Finding the pressure that gives Ba2NbBiO6 (P4/mmm) a target lattice parameter a

Goal: the pressure at which Ba2NbBiO6 (P4/mmm) has a lattice parameter a of 4.183 Å, within 0.007 Å. Calculations with PET-MAD-S 1.6 in UPET. Settings other than 0, 4, 8, 12 and 16 GPa cannot be run.

Beginning at 0 GPa: 4.285 Å. Value too high. Because pressure usually shortens the lattice parameters, the search moves to 4 GPa. Result: 4.243 Å. By a linear estimate the target lies at about 9.7 GPa. Next run at 8 GPa, the nearest setting: 4.204 Å. A straight line through the last two runs reaches the target near 10.2 GPa. The nearest available setting is 12 GPa, which gives 4.170 Å. No setting meets the target. The target of 4.183 Å lies between the results for 8 GPa and 12 GPa, but neither is within tolerance. Closest is 12 GPa, with 4.170 Å. A straight line between the two results reaches the target at about 10.5 GPa.